We look for the share of Sr replaced by Ba at which SrSnO3 (I4/mcm) has a band gap of 1.15 eV. A difference of 0.08 eV is allowed. The runs use PBEsol in VASP 6.6.1. We did not relax the structures again. They had been relaxed with PBE before. Only a fixed set of settings can be used. These are 0, 25, 75 and 100 %.

We start at 0 %. The result is 1.50 eV. The first run used the setting at one end of the range, and its result was too high. Only settings on one side remain. The next run uses 75 % and gives 0.92 eV.

The linear estimate from the last two runs is about 45 %. The closest setting we can use is 25 %. There the result is 1.30 eV. The search ends without a match. The settings 25 % and 75 % are next to each other, and 1.15 eV lies between their results. Both miss the tolerance. 25 % comes closest, at 1.30 eV. Linear interpolation between the two gives about 45 %.